# A crystal with the wanted band gap among crystals that contain silver

The task is to find, among 9 crystals that contain silver, one whose band gap is 1.75 eV, within 0.06 eV. I calculate candidates one by one with r2SCAN in Quantum ESPRESSO 7.5. I relaxed the crystal structures beforehand with PBE+D3(BJ), a different method from the one behind these values. The table below lists the mean atomic mass of each candidate, which is already known.

<table>
<tr><th>candidate</th><th>structure</th><th>mean atomic mass (u)</th></tr>
<tr><td>Ag4I3Cl</td><td>P3m1</td><td>106.0</td></tr>
<tr><td>AgI</td><td>zinc blende</td><td>117.4</td></tr>
<tr><td>AgAuBr2</td><td>P3m1</td><td>116.2</td></tr>
<tr><td>AgI</td><td>P4/nmm</td><td>117.4</td></tr>
<tr><td>AgI</td><td>rock salt</td><td>117.4</td></tr>
<tr><td>AgI</td><td>P6_3mc</td><td>117.4</td></tr>
<tr><td>AgH2N</td><td>P4_2/ncm</td><td>31.0</td></tr>
<tr><td>AgI</td><td>CsCl type</td><td>117.4</td></tr>
<tr><td>AgI</td><td>wurtzite</td><td>117.4</td></tr>
</table>

The choice follows a trend from earlier results for crystals that contain silver: a higher mean atomic mass mostly comes with a larger band gap.

1. AgH2N goes first, at 0.00 eV.
2. Too low, so I move to a higher mean atomic mass. Ag4I3Cl has 106.0 u and comes out at 1.50 eV.
3. The value is too low. Next is AgAuBr2, with a higher mean atomic mass of 116.2 u, and it gives 0.35 eV.
4. AgAuBr2 breaks the rule of thumb and lands further from the target. The mean atomic mass is only part of it. Since the result lies below the target, I pick AgI (zinc blende), whose mean atomic mass is higher at 117.4 u. It gives 1.76 eV.

That is within the tolerance, so this is the crystal the search was for.